Here is how I found the strain along [0001] under uniaxial stress at which LiBS2 (P3m1) has a uniaxial stress of 1.06 GPa, to within 0.30 GPa. All runs were done with LDA in Quantum ESPRESSO 7.5. The settings open to us are -2, -1, +1 and +2 %, and no other values can be run.

I started at -1 % and got -1.32 GPa. Since the value was too low and more stretching needs more tensile stress, the sensible next step was +2 %. It gave 2.37 GPa. The last two runs, joined by a straight line, point to about +0.9 %. I ran the nearest setting available, +1 %, which came out at 1.24 GPa. Since this lies within the tolerance, the search was complete after three runs.